Which of the crystals that contain sulfur has the wanted elastic constant C11

We look for an elastic constant C11 of 71.2 GPa, within 2.0 GPa, among 9 crystals that contain sulfur. The candidates are calculated one after the other with PET-MAD-S 1.6, run in UPET 0.3.1. Earlier calculations give the volume per atom of each candidate. The table below lists these values.

| candidate | structure | volume per atom (Å³) |
|---|---|---|
| Zn4CdTe2S3 | R3m | 24.184 |
| ZnHgS2 | P4/mmm | 18.820 |
| Zn4TeS3 | P3m1 | 21.711 |
| CdGePbS4 | I-4 | 28.355 |
| GeSnSeS | P4/mmm | 23.710 |
| Hg2SeS | P6_3mc | 27.945 |
| Mg4TeS3 | P3m1 | 25.100 |
| ZnPbS2 | R-3m | 20.962 |
| MgZn6HgS8 | P3m1 | 20.725 |

In earlier results for crystals that contain sulfur, crystals with a larger volume per atom mostly show a lower elastic constant C11. The choice of candidate follows this trend.

We start the search with ZnPbS2 and obtain 101.3 GPa. We are above the target, so the next crystal should have a larger volume per atom. Mg4TeS3 fits, with 25.100 Å³, and gives 77.4 GPa. That is too high, so next we pick a crystal with a larger volume per atom: Hg2SeS, at 27.945 Å³. It gives 67.7 GPa. Let us take stock. The results so far, combined with the rule that guided our choices, say that the crystal we seek should have a volume per atom between 25.100 Å³ and 27.945 Å³. Checking the list of untried candidates, we find none in this range. The search therefore ends without a find. For comparison, the closest value seen across three runs was 67.7 GPa, for Hg2SeS.